## Reaching a set pressure in WC (P-6m2) by changing the uniaxial strain along x

Target: a pressure of 10.9 GPa for WC (P-6m2), with a tolerance of 0.9 GPa. We vary the uniaxial strain along x and calculate each case with PBEsol in the unnamed plane-wave code. The settings we can actually compute are -3, -2.5, -2, -1.5, -0.5, +0.5, +1, +1.5, +2.5 and +3 %, and no others.

We start at −1.5 % and get 6.1 GPa. So far the result is too low. The physics helps here: stretching a crystal lowers the pressure in it. Following that, we run −3 % and obtain 12.8 GPa. The linear estimate from the last two runs is about −2.57 %. The nearest setting we can use is −2.5 %: 10.5 GPa. The result matches 10.9 GPa within the tolerance, which ends the search after three runs.

Here are all of those runs together, in the order we ran them.

| strain (%) | pressure (GPa) |
|---|---|
| −1.5 | 6.1 |
| −3 | 12.8 |
| −2.5 | 10.5 |